## Biaxial strain in the (001) plane as a control on the density of KSc3VP4 (P-43m)

We ask at which biaxial strain in the (001) plane the density of KSc3VP4 (P-43m) reaches 2.41 g/cm³, within 0.01 g/cm³, and answer with PBEsol calculations in SIESTA. Runs are available at -2.4, -1.2, 0, +1.2 and +2.4 % and at no other setting, so the answer must be one of these.

We begin at 0 %, which gives 2.43 g/cm³.

The last value is too high, and stretching a crystal usually lowers its density. So we step to +1.2 %, where the calculation returns 2.41 g/cm³.

The result matches 2.41 g/cm³ within the tolerance, which ends the search.